**On the choice of biaxial strain in the (001) plane that gives CaHfNi2C2 (P-4m2) a desired density**

The question here is at which biaxial strain in the (001) plane the density of CaHfNi2C2 (P-4m2) reaches 7.407 g/cm³, within 0.020 g/cm³, and calculations with LDA in VASP are used to answer it. It should be kept in mind that the available settings are restricted to -3, -2, -1 and 0 %, and no calculation can be performed between or beyond them.

We begin at 0 %, where the calculation gives 7.292 g/cm³. It is known that stretching a crystal usually lowers its density. With the current value too low, this fixes the side on which the search must continue, and the run with -2 % returned 7.503 g/cm³. On a linear estimate based on the last two runs the target lies at roughly -1.1 %. Of the settings available, -1 % comes closest, and there the result is 7.398 g/cm³. The result falls within the tolerance of the target, and the search is complete after three runs.